This exercise finds the strain along [0001] under uniaxial stress giving SiGe3 (P3m1) a volume per atom of 22.777 Å³, within 0.010 Å³. All runs are PBE calculations in GPAW 26.7.0. The calculations can be set up for the following settings and no others: -1.5, -1, -0.5 and 0 %.

At 0 %, the first calculation yields 22.952 Å³. It is known that stretching a crystal usually gives it more volume. The value so far is too high, so the next run uses -0.5 %, with a result of 22.866 Å³. A straight line through the last two runs reaches the target at about -1.02 %. The nearest available setting is -1 %, which gives 22.781 Å³. This meets the target of 22.777 Å³ within the tolerance, and the search stops.

The following table summarizes every run in the order in which it was performed.

```
strain (%)	volume per atom (Å³)
0	22.952
-0.5	22.866
-1	22.781
```